This section searches 10 crystals of space group R-3m for one with a maximum zone-centre phonon frequency without LO shift of 655 cm⁻¹ within 20 cm⁻¹. Each candidate's maximum zone-centre phonon frequency without LO shift is calculated in turn with PET-OMAD-S, using UPET 0.3.1. The bulk modulus of each candidate is known from earlier calculations and is listed below.

```
candidate   bulk modulus (GPa)
PdIrO2                     204
ZrTa4C5                    288
LiBiTe2                     31
TiMoN2                     296
Sr2PI                       29
Zr5Al2C3                   124
AgSbTe2                     54
Lu4Ag2AuRu                  96
Hf5Al2C3                   139
Sr2AlCdHg4                  43
```

In earlier work on crystals of space group R-3m, those with a higher bulk modulus were mostly found to have a higher maximum zone-centre phonon frequency without LO shift. Candidates are picked with this in mind. LiBiTe2 is taken first, and its maximum zone-centre phonon frequency without LO shift is 212 cm⁻¹. Since the result is below the target, PdIrO2 is chosen next for its higher bulk modulus of 204 GPa. Its result is 660 cm⁻¹. With this the search is complete after two runs: this is the crystal required.